### Finding a crystal with a target formation energy among crystals that contain niobium

Among 12 crystals that contain niobium, find one with a formation energy of −0.697 eV/atom (tolerance 0.100 eV/atom). Calculations: PBEsol in the unnamed code, one candidate per run.

For all candidates the mean atomic mass is known already:

```json
[
  {"candidate": "Zr2NbC2N", "structure": "P-3m1", "mean atomic mass (u)": 52},
  {"candidate": "K2TaNbO6", "structure": "Pm", "mean atomic mass (u)": 45},
  {"candidate": "Ta8Nb2Ge5", "structure": "C2/m", "mean atomic mass (u)": 133},
  {"candidate": "Nb4CN", "structure": "P2_1/m", "mean atomic mass (u)": 66},
  {"candidate": "Nb2W3", "structure": "I4/mmm", "mean atomic mass (u)": 147},
  {"candidate": "Hf2NbGaO8", "structure": "I-4", "mean atomic mass (u)": 54},
  {"candidate": "Nb4Al3", "structure": "P6/mmm", "mean atomic mass (u)": 65},
  {"candidate": "TaNbC2", "structure": "P-3m1", "mean atomic mass (u)": 74},
  {"candidate": "TiNbAl2", "structure": "P4/mmm", "mean atomic mass (u)": 49},
  {"candidate": "Zr2HfTi2NbN6", "structure": "Amm2", "mean atomic mass (u)": 53},
  {"candidate": "NbCo2Ru", "structure": "P4/mmm", "mean atomic mass (u)": 78},
  {"candidate": "Hf2Nb2VC5", "structure": "R3m", "mean atomic mass (u)": 65}
]
```

Earlier results for crystals that contain niobium show that a higher mean atomic mass mostly goes with a higher formation energy, which guides the choice here.

Starting with Ta8Nb2Ge5: 0.035 eV/atom. Since the value is too high, the next candidate is NbCo2Ru, whose mean atomic mass is lower (78 u). Result: −0.173 eV/atom. Above the target. A lower mean atomic mass is tried with Hf2Nb2VC5 (65 u), which gives −0.737 eV/atom. So this one matches −0.697 eV/atom, and the search ends here.